At which thickness of a film with (001) faces does the band gap of NaBF4 (Cmcm) come to 8.591 eV, within 0.020 eV? I used r2SCAN calculations in VASP to find out. My runs can be set up at 3.5, 6.9, 10.4 and 13.8 Å and nowhere else.

At 13.8 Å, the first run gives 8.905 eV.

At the extreme setting used first, the result was too high. I therefore turned to the remaining side and ran 10.4 Å, which gives 8.885 eV.

That was the right direction, but not far enough. The next run, at 3.5 Å, gives 8.586 eV.

This is within the tolerance, so I ended the search here.